Matching a wanted mean nearest-neighbour distance within a set of crystals that contain niobium

Calculations with PBE in Quantum ESPRESSO 7.5 were made one candidate at a time to find which of 11 crystals that contain niobium had a mean nearest-neighbour distance of 2.1296 Å, with a tolerance of 0.0300 Å.

The values of the mean atomic mass, known in advance for each candidate, are collected below.

```
candidate          mean atomic mass (u)
TiNbGe4 (F222)                    71.88
Nb2CO (P-6m2)                     53.46
ScNbB2 (Pmn2_1)                   39.87
TaNbN2 (P-3m1)                    75.47
Ta3NbRu4 (I4/mmm)                130.00
Zr5NbN6 (C2/m)                    52.76
NaNbO3 (R3c)                      32.78
ScNbSi2O8 (I-4m2)                 26.84
Ti2Nb2CN (Pm)                     51.26
TiNbSi2 (P4/mmm)                  49.24
NbVTl6O8 (Amm2)                   93.63
```

For crystals that contain niobium, earlier work had found that the mean nearest-neighbour distance tended to be larger when the mean atomic mass was higher. This served as a guide in choosing candidates.

Starting with TiNbGe4, the calculation gave 2.6502 Å.

The value lay above the target. The next candidate therefore had a lower mean atomic mass: ScNbSi2O8, with 26.84 u, which gave 1.7110 Å.

A straight line through the last two results put the target at a mean atomic mass of about 46.91 u. Of the candidates left, TiNbSi2 came nearest, at 49.24 u, and it gave 2.5575 Å.

A linear estimate from the last two results placed the target near a mean atomic mass of 37.92 u. The closest remaining candidate was ScNbB2, with 39.87 u, which gave 2.1446 Å.

It was thus the crystal that had been looked for, with a result matching the target of 2.1296 Å.